The aim is the biaxial strain in the (100) plane at which RbLaSn2O6 (P4/mmm) has a band gap of 2.674 eV, to within 0.020 eV. Calculations use HSE06@PBE in GPAW 26.7.0. Before these calculations, all structures had been relaxed with PBEsol. Only the settings -0.75, 0, +0.75 and +1.5 % are available for calculation, and no values in between can be run.

Starting at 0 %, the result is 2.969 eV. Too high, but the direction is not yet clear from a single run. A second run at +1.5 % gives 2.670 eV. This is within the tolerance. The search is complete after two runs.